Data for CdSnO3 (R32): mean nearest-neighbour distance against biaxial strain in the (11-20) plane

At which biaxial strain in the (11-20) plane does the mean nearest-neighbour distance of CdSnO3 (R32) reach 2.1161 Å, within 0.0020 Å? This is determined by calculations with PBE in GPAW. No settings other than -3, -1.5, 0, +1.5 and +3 % were considered in the calculations.

First, a run at 0 % is performed, giving 2.1294 Å.

The next run used -3 %, which gave 2.1025 Å. This setting was chosen on the side indicated by physics, since stretching a crystal usually moves its atoms apart and the preceding value was too high.

A linear estimate through the last two results gives about -1.5 %. The closest available setting, -1.5 %, is used next and yields 2.1158 Å.

This value lies within the tolerance, so the search was concluded after three runs.